This section determines the share of Bi replaced by Sb required for YBi (rock salt) to reach a density of 6.427 g/cm³ within 0.100 g/cm³. All runs were performed in the unnamed plane-wave code at the PBE level. No settings other than 0, 25, 50, 75 and 100 % are accessible in the calculations.

The first run, at 50 %, gave 6.861 g/cm³.
As the result lies above the target and the trend is not yet known, a second point was calculated at 25 %, with the result 7.335 g/cm³.
Joining the last two results by a straight line puts the target at roughly 73 %. At 75 %, the nearest available setting, the result was 6.370 g/cm³.
This lies within the tolerance, and the search was completed.